Which of 9 crystals of the Cu3Au type has an elastic constant C44 of 103 GPa, within 3 GPa? The elastic constant C44 is calculated with LDA in VASP, one candidate at a time.

Each candidate's formation energy is already known from past calculations. The table gathers them in one place.

| candidate | formation energy (eV/atom) |
|---|---|
| NbZn3 | −0.1881 |
| Fe3Au | 0.1824 |
| VZn3 | −0.0766 |
| HfZn3 | −0.2141 |
| Al3Rh | −0.5003 |
| LaGe3 | −0.5100 |
| ZnFe3 | 0.0405 |
| Ni3Pd | 0.0454 |
| Fe3Ag | 0.3854 |

In earlier results for crystals of the Cu3Au type, those with a higher formation energy mostly had a higher elastic constant C44. This rule shapes which candidate comes next.

Starting with Al3Rh, we get 53 GPa. The result is too low. The next pick is VZn3, with a higher formation energy of −0.0766 eV/atom. It returns 105 GPa. It lies within the tolerance, so this is the crystal that was sought. The search took two runs.